### CdF2 (fluorite): determination of the biaxial strain in the (001) plane that yields a target minimum optical phonon frequency

For CdF2 (fluorite), the biaxial strain in the (001) plane is varied until the minimum optical phonon frequency comes within 1.0 cm⁻¹ of 193.1 cm⁻¹, with each setting calculated in GPAW at the PBEsol level. Calculations can be performed only at 0, +0.8, +1.6 and +2.4 %.

The initial setting is 0 %, for which the calculation gives 218.0 cm⁻¹. Because the first run was placed at the end of the available range and its value was too high, the search is restricted to the settings on one side. The next run uses +1.6 %, and 201.1 cm⁻¹ is obtained. A straight line through the last two runs reaches the target at about +2.36 %. The nearest available setting, +2.4 %, is used next and gives 192.7 cm⁻¹. This result is accepted as within the tolerance, and the search is concluded.